Using PET-MAD-S 1.6 in UPET, the basal-plane lattice thermal conductivity at 300 K is calculated candidate by candidate until one of the 11 crystals that contain sulfur comes within 0.70 W/(m K) of 22.01 W/(m K). The mean atomic mass is already known for every candidate and is listed below.

```
candidate    structure  mean atomic mass (u)
MgCdS2           P-4m2                    50
Zn3Cd2SeS4       I-4m2                    63
LiNbS2        P6_3/mmc                    41
CdHgS2           P-4m2                    94
MgZn2SeS2        I-4m2                    50
Zn8SO7            P3m1                    42
Zn3Be2SeS4       I-4m2                    42
CuGeAsS            R3m                    61
Mg3Zn3Se2S4       P3m1                    46
Cd6SeS5           P3m1                    76
Ba3SeS2          P-3m1                    93
```

Among crystals that contain sulfur, a higher mean atomic mass has mostly gone with a lower basal-plane lattice thermal conductivity at 300 K in earlier results, and the search uses this as a guide. For CdHgS2, the first candidate, the result is 1.18 W/(m K). The result falls short of the target. Moving to a lower mean atomic mass, the next candidate is Mg3Zn3Se2S4 (46 u), which gives 14.70 W/(m K). That is too low, so a crystal with a lower mean atomic mass comes next: LiNbS2, with 41 u. It gives 21.80 W/(m K). Here the search is complete. This is the crystal that matches 22.01 W/(m K).